Calculations with VASP 6.6.1 at the LMBJ level are employed to determine the share of S replaced by As at which the maximum gap near the Fermi level of MoS2 (R3m) equals 0.68 eV within 0.05 eV. The structures had been optimised beforehand with r2SCAN+D3(BJ), a different method from that of the present calculations. Calculations are available only at 0, 3.12, 5.56 and 12.5 %, so the answer has to be drawn from these settings.

A calculation at 3.12 % provides the starting value of 0.89 eV.

The result exceeds the target, but one run alone does not reveal which way to move, so a further calculation at 12.5 % follows and gives 0.55 eV.

Linear estimation from the two most recent results places the target near 8.9 %. The closest setting on offer is 5.56 %, where the result is 0.78 eV.

No available setting satisfies the target of 0.68 eV. The results for the adjacent settings 5.56 % and 12.5 % lie on either side of it without coming within the tolerance, and the nearer of them, 5.56 %, gives 0.78 eV. Interpolating linearly between the two suggests that the target would be reached at about 8.6 %.